Target: a band gap of 2.3 eV within 0.2 eV, among 14 crystals that contain tin. Each candidate is calculated in turn with G0W0@PBE in VASP. The crystal structures were relaxed beforehand with PBEsol.

Already known for all candidates is the mean atomic mass:

| candidate | structure | mean atomic mass (u) |
|---|---|---|
| ZrSnS4 | Pc | 56.4 |
| Sc2Ni2SnTe | R3m | 75.6 |
| Sn2CO2 | I-4m2 | 56.3 |
| OsSnO | Pmn2_1 | 108.3 |
| ZrNiSn | half-Heusler | 89.5 |
| TiSnO4 | P2_1/c | 38.4 |
| MgSnN2 | I-42d | 42.8 |
| Cs2SnCl6 | Fm-3m | 66.4 |
| Si3SnC4 | P3m1 | 31.4 |
| ZrTiSn2O6 | P4mm | 47.3 |
| SrZr2SnO6 | P4/mmm | 48.5 |
| ZrPdSn | half-Heusler | 105.5 |
| Si2GeSnO8 | Cmm2 | 31.3 |
| Si2SnC3 | Cmc2_1 | 35.2 |

Earlier results for crystals that contain tin show that a higher mean atomic mass mostly goes with a smaller band gap. This guides the choice among the candidates.

OsSnO comes first and gives 0.5 eV. The result is too low, so Sc2Ni2SnTe follows, with a lower mean atomic mass of 75.6 u. It yields 0.5 eV. To bring the value up, ZrTiSn2O6 with a lower mean atomic mass (47.3 u) is calculated next: 2.2 eV. This crystal meets the target 2.3 eV within the tolerance and ends the search after three runs.